Among 12 crystals that contain lead, a crystal is sought whose effective hole mass equals 0.227 mₑ, within 0.040 mₑ. Each candidate is calculated in turn with GLLB-SC in GPAW. For the relaxation of the structures, which was done first, PBE was used.

Earlier calculations give the band gap of each candidate, as listed below.

| candidate | band gap (eV) |
|---|---|
| SrPbPI (Pmm2) | 0.93 |
| PbClF (P4/nmm) | 6.01 |
| CaPbTe2 (P4/mmm) | 1.81 |
| HgPbS2 (R3m) | 1.39 |
| SnPbTeS (R3m) | 0.65 |
| Cd3PbSe2S2 (Pm) | 1.61 |
| PbBrCl (Cmmm) | 4.56 |
| CdPbS2 (P3m1) | 2.56 |
| Si9Pb (I-4) | 0.89 |
| SiPbO3 (cubic perovskite) | 3.17 |
| Mg3Sn2PbSe6 (C2/m) | 1.18 |
| MgPb2SeS2 (Imm2) | 1.52 |

For crystals that contain lead, earlier results indicate that the effective hole mass is mostly larger where the band gap is larger. This trend guides the choice.

For the first candidate, MgPb2SeS2, the effective hole mass comes out as 0.365 mₑ. A smaller band gap is needed after this high result, and SrPbPI, at 0.93 eV, is calculated next, giving 1.008 mₑ. The rule of thumb fails for SrPbPI, whose result moved away from the target, indicating that the band gap does not account for everything. More candidates follow. A smaller band gap is needed after this high result, and SnPbTeS, at 0.65 eV, is calculated next, giving 0.149 mₑ. Because the last result is too low, Si9Pb is chosen next for its larger band gap, 0.89 eV. It yields 0.224 mₑ. The result matches the target of 0.227 mₑ within the tolerance, so this is the crystal that was looked for.